Which of 10 crystals of 5 elements has a minimum direct gap of 1.80 eV, within 0.20 eV? This was determined by calculating the minimum direct gap of one candidate at a time in the unnamed code with r2SCAN. From earlier calculations, formation energy is available for every candidate and is given in the table below.

```
candidate      structure  formation energy (eV/atom)
CdCuAgSiTe4          I-4                     -0.2261
BaZrHfPbO6          Pmmm                     -3.1582
MgCu2SiSe2S2        Fmm2                     -0.7459
Y2Sc2Ga2InN7        Imm2                     -1.1373
BaScBO3F2          P-62c                     -3.5722
ScAlGaBiO6            R3                     -2.5404
ZnAu2GeTe2Se2         P1                     -0.2207
Ba2Na4SrCaBi4       C2/m                     -0.8784
SiGeSnPbO8          Imm2                     -1.7434
SrCaHfSnO6          Pmmm                     -2.9804
```

Since earlier results for crystals of 5 elements show that a smaller minimum direct gap is mostly found together with a higher formation energy, the candidates were chosen accordingly.

The first candidate is ScAlGaBiO6, for which a minimum direct gap of 3.60 eV is obtained. This is too high, so a crystal with a higher formation energy is taken next: Y2Sc2Ga2InN7, with a formation energy of -1.1373 eV/atom. It gives 1.60 eV. The search therefore stops here, since this is the crystal that was sought.